We want a crystal with a band gap of 0.47 eV, give or take 0.08 eV, from a set of 10 crystals that contain zinc. Each candidate gets its own WC calculation in Elk. The crystal structures were relaxed beforehand with PBE. The mean atomic mass of each candidate is known in advance and listed here.

| candidate | structure | mean atomic mass (u) |
|---|---|---|
| Li2ZnSnS4 | I-4 | 41 |
| Mg3Zn2O5 | I4/mmm | 28 |
| ZnCdSeS | P3m1 | 72 |
| Zn2SeS | P-4m2 | 60 |
| ZnPt | P4/mmm | 130 |
| ZnCdSe2 | P3m1 | 84 |
| MgZn3S4 | Pmm2 | 44 |
| BaZnNF | P4/nmm | 59 |
| ZnCdHgTe3 | P3m1 | 127 |
| MgZnSe2 | R-3m | 62 |

We can use a trend seen before in crystals that contain zinc: a higher mean atomic mass mostly comes with a smaller band gap. It points to the next candidate.

For BaZnNF, the first candidate, the calculation gives 1.46 eV. The last result sits above the target. Next comes ZnCdSe2, with its higher mean atomic mass of 84 u, and it gives 0.47 eV. This is the crystal we were looking for, so the search stops here.